Among 11 crystals that contain titanium, we look for one with a density of 4.23 g/cm³, within 0.20 g/cm³. We calculate candidates one by one with PET-MAD-S 1.6 in UPET.

Below we list the mean atomic mass of the candidates, known beforehand.

| candidate | structure | mean atomic mass (u) |
|---|---|---|
| Ti3AlSi2 | P6_3/mmc | 38 |
| SrTi2PbS6 | P4/mmm | 58 |
| HfTiTaN3 | P3m1 | 75 |
| TiTl2As2S6 | P-3 | 73 |
| Na2TiCl6 | Fm-3m | 34 |
| ZrHfTiN3 | I4mm | 60 |
| TiAl2 | Pmmn | 34 |
| TiC | P6_3mc | 30 |
| KLaTi2O6 | Amm2 | 37 |
| HfTiO4 | P-4m2 | 48 |
| ZrTiGe2 | Pmmn | 71 |

The choice follows a trend seen in earlier results for crystals that contain titanium. Those with a higher mean atomic mass mostly have a higher density. We begin the search with SrTi2PbS6 and obtain 4.46 g/cm³. The value is too high. Next comes HfTiO4, whose mean atomic mass of 48 u is lower, and it gives 7.63 g/cm³. HfTiO4 goes the wrong way. The rule of thumb fails here, and other factors besides the mean atomic mass matter. Since the value lies above the target, we move to a lower mean atomic mass and take TiC, at 30 u. It yields 4.11 g/cm³. So this is the crystal we want. The search takes three runs in total.